## Matching the minimum direct gap of MgH2 (rutile) to a goal through the thickness of a film with (100) faces

Using PBEsol in VASP 6.6.1, we look for the thickness of a film with (100) faces that brings the minimum direct gap of MgH2 (rutile) to 3.385 eV, with a tolerance of 0.010 eV. The available settings are limited to 6.7, 11.2, 15.6 and 20.1 Å.

At 6.7 Å, the first calculation yields 3.261 eV. The first run already used a setting at one end of the range, and its result came out too low. That leaves only the settings on one side, so the next run uses 11.2 Å, which gives 3.380 eV. This lies within the tolerance around the target of 3.385 eV, and the search stops after two runs.